# ZnWO4 (P2/c): setting the uniaxial stress by strain along [100] under uniaxial stress

At which strain along [100] under uniaxial stress does the uniaxial stress of ZnWO4 (P2/c) reach 1.221 GPa, within 0.200 GPa? Calculations with LDA in SIESTA 5.4.2 answer this. At settings other than -1.5, -0.75, +0.75 and +1.5 %, no runs can be done.

With −0.75 % as the starting point, the value is −1.152 GPa.
The value so far is too low. Since more stretching needs more tensile stress, the next run moves to +0.75 %, which gives 1.179 GPa.
The target of 1.221 GPa is met within the tolerance, and the search is complete after two runs.